Which of the crystals that contain caesium has the wanted band gap

The question is which of 9 crystals that contain caesium has a band gap of 1.81 eV, within 0.20 eV. We calculate the band gap one candidate at a time, with mBJ in VASP. The geometry of each crystal comes from an earlier relaxation with PBEsol.

The table below lists the known mean atomic mass of each candidate.

| candidate | structure | mean atomic mass (u) |
|---|---|---|
| CsRbAu2O4 | Amm2 | 84.54 |
| CsRbF2 | P4/mmm | 64.09 |
| Cs2MnF4 | I4/mmm | 56.68 |
| CsAgPb2I6 | P4/mmm | 141.66 |
| Cs2Sn2Pb2O7 | P-3 | 79.20 |
| Cs2O | R-3m | 93.94 |
| CsCdN3O6 | R3 | 34.85 |
| CsCNO | Pnma | 43.73 |
| CsAuTe | Pmma | 152.49 |

We are guided by earlier results for crystals that contain caesium, in which those with a higher mean atomic mass mostly show a smaller band gap. For CsRbF2, the first candidate, the band gap is 8.22 eV. That is too high, so we turn to a crystal with a higher mean atomic mass: CsAuTe, whose mean atomic mass is 152.49 u. It gives 1.75 eV. So this is the crystal in question, and no further candidates need to be checked.